This section identifies which of 8 films with (001) faces that contain sulfur has a surface energy of 0.708 J/m², within 0.030 J/m². We calculated candidates one by one with MACE-MPA-0+D3(BJ) in MACE. Earlier calculations provide the mean nearest-neighbour distance for all candidates. The table lists them.

| candidate | crystal structure | film | mean nearest-neighbour distance (Å) |
|---|---|---|---|
| PtSnS(001) | P2_13 | 6.1 Å | 2.4232 |
| Na2S(001) | Pnma | 12.5 Å | 2.7150 |
| HfSO(001) | P2_13 | 5.6 Å | 2.1031 |
| InS(001) | Pnnm | 7.9 Å | 2.5551 |
| MgS(001) | rock salt | 15.7 Å | 2.5438 |
| SnSO(001) | P2_13 | 8.6 Å | 2.1550 |
| SnS2(001) | Fd-3m | 5.2 Å | 2.4836 |
| CdBiS2Cl(001) | Pnma | 6.3 Å | 2.5840 |

We guided the choice by a trend seen in earlier results for films with (001) faces that contain sulfur. Those with a larger mean nearest-neighbour distance mostly show a lower surface energy. We began with HfSO(001), which gives 1.671 J/m². The value is too high. The next candidate, CdBiS2Cl(001), has a larger mean nearest-neighbour distance of 2.5840 Å and gives 0.624 J/m². A straight line through the last two results puts the target at a mean nearest-neighbour distance of about 2.5454 Å. Of the remaining candidates, MgS(001) comes nearest (2.5438 Å). It gives 0.714 J/m². This is the crystal that was sought.